The aim is a density of 9.13 g/cm³ (tolerance 0.02 g/cm³) for Ni (hcp), to be reached by varying the biaxial strain in the (10-10) plane. Calculations use MACE-MPA-0 in MACE. Runs can be carried out only at -3, -2, -1 and 0 %, with no intermediate settings.

A first calculation at −3 % returns 9.24 g/cm³. −1 % is chosen next because the value is too high and stretching a crystal usually lowers its density. This run gives 9.05 g/cm³. Linear estimation from the two latest runs gives about −1.8 %. The nearest available setting is −2 %, which returns 9.14 g/cm³. This value falls inside the tolerance, which concludes the search.